Calculations with PET-OMAD-S in UPET 0.3.1 are carried out at several values of the share of Se replaced by Te until the lattice parameter c of Zr2SeN2 (P6_3/mmc) lies within 0.04 Å of 13.56 Å. Runs can be performed only at 0, 25, 50, 75 and 100 %.

A first run at 100 % gives 14.02 Å. At the extreme setting used first, the value was too high. This leaves only the settings on one side to be tried. The run at 75 % gives 13.80 Å. Drawing a straight line through the two latest results gives roughly 48 %. The run is made at 50 %, the nearest available, and returns 13.57 Å. That result lies within the tolerance, and the search is complete.